Search among films with (0001) faces for a target surface energy

Using MEAM in LAMMPS 22 Jul 2025, we searched among 10 films with (0001) faces for one whose surface energy is 0.36 J/m², allowing a deviation of 0.08 J/m², and calculated the candidates one by one.

For each of the candidates, the mean nearest-neighbour distance is available from previous calculations, as shown below.

| candidate | crystal structure | film | mean nearest-neighbour distance (Å) |
|---|---|---|---|
| Rh(0001) | hcp | 6.6 Å | 2.6818 |
| Al3Ni2(0001) | P-3m1 | 14.8 Å | 2.4423 |
| LiMg2(0001) | P6_3/mmc | 22.7 Å | 3.0098 |
| Cu(0001) | hcp | 4.1 Å | 2.4706 |
| Pd(0001) | P6_3/mmc | 4.5 Å | 2.7239 |
| Al(0001) | hcp | 11.7 Å | 2.8326 |
| Pb(0001) | hcp | 14.9 Å | 3.4332 |
| MnFe2(0001) | CdI2 type | 9.7 Å | 2.4215 |
| CoCu2(0001) | P-3m1 | 19.0 Å | 2.5245 |
| Fe4Co(0001) | R-3m | 4.1 Å | 2.3627 |

Earlier results for films with (0001) faces show that those with a larger mean nearest-neighbour distance mostly have a lower surface energy, and this was used to guide the choice of candidates.

1. The search opened with CoCu2(0001), which gave 1.24 J/m².
2. This is too high, so we turned next to a crystal with a larger mean nearest-neighbour distance, namely Al(0001), whose mean nearest-neighbour distance is 2.8326 Å. It gave 0.55 J/m².
3. The last two results, joined by a straight line, suggest a mean nearest-neighbour distance of about 2.9174 Å. The nearest remaining candidate is LiMg2(0001) (3.0098 Å), for which we found 0.72 J/m².
4. The result for LiMg2(0001) moved away from the target, contrary to the rule of thumb, so the mean nearest-neighbour distance is evidently not all that counts. We continued the search from there. With the value above the target, we moved to Pb(0001), whose mean nearest-neighbour distance of 3.4332 Å is larger, and found 0.35 J/m².

This is the crystal that was sought, so the search ended here after four runs.